**LaBi2 (Cmce): strain normal to the plane against biaxial strain in the (010) plane**

This run series determines the biaxial strain in the (010) plane at which the strain normal to the plane of LaBi2 (Cmce) reaches 1.0 %, within 0.1 %. Each run is a PET-OMat-S calculation in UPET. The available settings are limited to -2, -1, +1 and +2 %.

The search starts at +1 %. The result is −0.4 %. The value so far is too low. Since a crystal that is stretched in a plane usually gets thinner across it, the next setting is taken from the side this points to. That setting is −2 %. It gives 1.0 %. This meets the tolerance. The workflow ends the search.